Calculations with PET-OMAD-S in UPET 0.3.1 were run on 11 crystals that contain tantalum, one at a time, to find one whose Young's modulus reached 432.86 GPa within 10.00 GPa. Earlier calculations had given the mean nearest-neighbour distance for every candidate. These values are listed below.

\begin{tabular}{lr}
\hline
candidate & mean nearest-neighbour distance (Å) \\
\hline
TaNbN2 (Amm2) & 2.21 \\
TaMo2 (I4/mmm) & 2.72 \\
HfTa2Si6 (C222) & 2.58 \\
Ta3GeSnC3 (R3m) & 2.13 \\
TaV5N6 (P-62m) & 2.04 \\
TaNb3Se6 (Pm) & 2.57 \\
ZrTiTaAl5 (P4/mmm) & 2.82 \\
TaW14Mo (I-42m) & 2.58 \\
Ti2TaNbAl4 (I4/mmm) & 2.80 \\
HfTaC2 (P4/mmm) & 2.25 \\
TaW2Si3 (Cm) & 2.53 \\
\hline
\end{tabular}

Previous results for crystals that contain tantalum had shown that the Young's modulus was mostly lower where the mean nearest-neighbour distance was larger. This was used to pick candidates.

The first crystal calculated was HfTa2Si6, with a result of 281.72 GPa. Below target, so the search went to HfTaC2, whose mean nearest-neighbour distance of 2.25 Å is smaller. Result: 416.76 GPa. Linear estimate from the last two results: target at a mean nearest-neighbour distance of about 2.21 Å. Closest remaining candidate was TaNbN2 (2.21 Å). Result: 484.04 GPa. Stopped the search after three runs. The results and the search rule placed the mean nearest-neighbour distance of the wanted crystal between 2.21 Å and 2.25 Å. No remaining candidate had a mean nearest-neighbour distance in that range. The closest was HfTaC2, with 416.76 GPa.